The target is a mean nearest-neighbour distance of 2.771 Å for HfTeSe (single layer), with a tolerance of 0.001 Å. We vary the biaxial strain in its plane and calculate each setting with PBE in GPAW. Only the settings -1, 0, +1 and +2 % can be computed, and the search is restricted to these values.

The search begins at 0 %, with a result of 2.756 Å. The result so far is too low, and stretching a crystal usually moves its atoms apart. On that basis the search continues with +2 %, which returns 2.771 Å. That is close enough to the target of 2.771 Å, and the search stops after two runs.